**Search for a target electron affinity among films that contain arsenic**

Using PBEsol in SIESTA, I went through 10 films that contain arsenic one at a time to find one with an electron affinity of 4.983 eV, allowing 0.050 eV. All structures had been relaxed with r2SCAN first, and the calculations here were done on those. For each candidate, the band gap from earlier calculations is shown in the table.

| candidate | crystal structure | film | band gap (eV) |
|---|---|---|---|
| AlAs(110) | zinc blende | 6.0 Å | 0.30 |
| TaAsO(010) | P2_1/c | 5.6 Å | 0.18 |
| BaHfAs2(11-20) | R-3m | 4.0 Å | 0.95 |
| AlGaAsP(010) | Cm | 11.8 Å | 1.03 |
| AlGa2As2P(010) | Cm | 4.0 Å | 1.86 |
| GaInAsN(11-20) | P3m1 | 5.6 Å | 0.50 |
| LuZnCuAs2(11-20) | P3m1 | 8.1 Å | 0.62 |
| AlGaInAs3(11-20) | P3m1 | 8.3 Å | 1.19 |
| Al3GaBiAs3(11-20) | R3m | 8.3 Å | 0.81 |
| AlGa2As3(110) | Cmc2_1 | 11.8 Å | 1.36 |

I relied on a trend seen in earlier results for films that contain arsenic: a larger band gap mostly came with a smaller electron affinity.

I started with Al3GaBiAs3(11-20), which gave 3.924 eV. The result was below the target, so the next candidate needed a smaller band gap. I chose AlAs(110) (0.30 eV), which gave 4.991 eV. With this crystal inside the tolerance, the search was complete after two runs.